Question: at which share of In replaced by Al does the mean nearest-neighbour distance of GaIn2Te3 (C2/m) reach 2.915 Å, within 0.008 Å? Calculations with LDA in CP2K 2026.2 answer it. Runs are possible only at 0, 25, 50, 75 and 100 %.

The first try uses 0 % and yields 2.979 Å. The opening run takes an extreme setting. Its value comes out too high, so only the settings on one side stay in play. Next is 50 %, which gives 2.888 Å. By a straight line through the two latest runs, the target falls at about 35 %. The closest setting, 25 %, yields 2.912 Å. That is within the tolerance. The search ends after three runs.